I wanted to find the pressure at which ZnPbS2 (R-3m) had a density of 6.65 g/cm³, to within 0.04 g/cm³, and ran PW91 calculations in GPAW to find it. The calculations could only be run at 0, 2, 4 and 6 GPa.

The starting point was 6 GPa, and the run there gave 7.06 g/cm³. With the result too high, I used the fact that pressure raises the density to pick the side of the next step. 4 GPa gave 6.91 g/cm³. The last two runs, joined by a straight line, pointed to about 0.5 GPa. The closest setting I could use was 0 GPa, and it gave 6.55 g/cm³. A straight line through the last two runs reached the target at about 1.1 GPa. The nearest available setting was 2 GPa, which gave 6.74 g/cm³. Neither 0 GPa nor 2 GPa gave a result within the tolerance, although these two neighbouring settings straddled 6.65 g/cm³. Interpolating linearly between them gave about 1.1 GPa. Of the two, 2 GPa came closest with 6.74 g/cm³.

Here are all the runs described above, in the order I ran them:

| pressure (GPa) | density (g/cm³) |
|---|---|
| 6 | 7.06 |
| 4 | 6.91 |
| 0 | 6.55 |
| 2 | 6.74 |